# Adjusting strain along [010] under uniaxial stress to set the density of PtIrW2 (Pmm2)

For PtIrW2 (Pmm2), the strain along [010] under uniaxial stress giving a density of 20.552 g/cm³, within 0.020 g/cm³, was sought. The runs used r2SCAN in VASP. Runs were available for 0, +1, +2 and +3 %, and only for these.

A first run was made at +1 %. It gave 20.649 g/cm³.

The result up to this point was too high, and stretching a crystal usually lowers its density. The search accordingly moved to +3 %, where the value was 20.422 g/cm³.

A straight line through the last two runs reached the target at about +1.9 %. The nearest available setting was +2 %, which gave 20.538 g/cm³.

This lay close enough to 20.552 g/cm³, and the search was ended after three runs.